Here I try to find, out of 15 films with (100) faces, one whose ionisation energy is 5.0 eV within 0.2 eV. Each candidate is calculated separately with LDA in Quantum ESPRESSO. The table gives the band gap of each candidate, taken from earlier calculations.

```
candidate,crystal structure,film,band gap (eV)
Zr2TeSO2(100),P2_1,17.4 Å,1.0
ZnGeN2(100),Pna2_1,8.1 Å,1.1
Ga3AsP2(100),I-4m2,7.7 Å,0.9
ZnHg4Te5(100),Imm2,9.0 Å,0.7
Ag2Se(100),Cmcm,6.8 Å,1.0
RbGaF4(100),–,"7 Å, F at the surface",5.4
Sc2InN3(100),C2/m,9.5 Å,0.1
HfTiO4(100),P-42_1m,4.7 Å,3.7
Sr2HfTiO6(100),I4/m,5.5 Å,3.6
SiO2(100),P4_12_12,4.9 Å,5.8
HfO2(100),P4_2/nmc,14.1 Å,3.8
Li3AlGa2O6(100),C2/m,8.6 Å,2.2
ZrO2(100),P4_2/nmc,5.3 Å,2.5
Al2O3(100),C2/m,11.4 Å,4.5
Sr2ZrTiO6(100),I4/m,11.1 Å,3.1
```

In earlier results for films with (100) faces, the ionisation energy mostly rises with the band gap, so a larger band gap points to a higher ionisation energy. I picked candidates on that basis. The first candidate is Al2O3(100), with an ionisation energy of 7.2 eV. Too high, so next comes ZnGeN2(100) with a smaller band gap of 1.1 eV, giving 5.8 eV. Since the value is above the target, I choose Sc2InN3(100), whose band gap is smaller at 0.1 eV. Its result is 4.5 eV. A linear estimate gives a band gap of about 0.5 eV. The nearest remaining candidate is ZnHg4Te5(100) with 0.7 eV, and its result is 5.0 eV. This crystal meets the target of 5.0 eV, which ends the search.